### Tuning the density of ZnTe (wurtzite) by biaxial strain in the (10-10) plane

Calculations with PBEsol, carried out in VASP, are used to find the biaxial strain in the (10-10) plane that brings the density of ZnTe (wurtzite) to 5.55 g/cm³, within 0.02 g/cm³. Of all possible settings, only -2.4, -1.2, 0, +1.2 and +2.4 % are covered by calculations.

A first calculation at 0 % returns 5.73 g/cm³. It is known that stretching a crystal usually lowers its density. With the current value too high, the next run uses +1.2 % and yields 5.65 g/cm³. On a straight line through the previous two results the target falls at about +2.7 %. Running at +2.4 %, the nearest setting, gives 5.56 g/cm³. The search is complete after three runs, since the result lies within the tolerance.